At which biaxial strain in the (10-10) plane does the density of K5AuAs2 (P6_3/mmc) come to 3.363 g/cm³, within 0.007 g/cm³? We settle this by calculations with PBEsol in VASP 6.6.1. Calculations are available only at the following settings: -0.8, 0, +0.8 and +1.6 %.

At 0 %, the first run gives 3.347 g/cm³. The value so far is too low. Since stretching a crystal usually lowers its density, the next setting to try is -0.8 %, which gives 3.384 g/cm³. Neither -0.8 % nor 0 % gives a result within the tolerance, although the target of 3.363 g/cm³ lies between their results. Since they are neighbouring settings, there is nothing left to try. We report 0 % as the closest, with 3.347 g/cm³, and note that a straight line between the two results reaches the target near -0.35 %.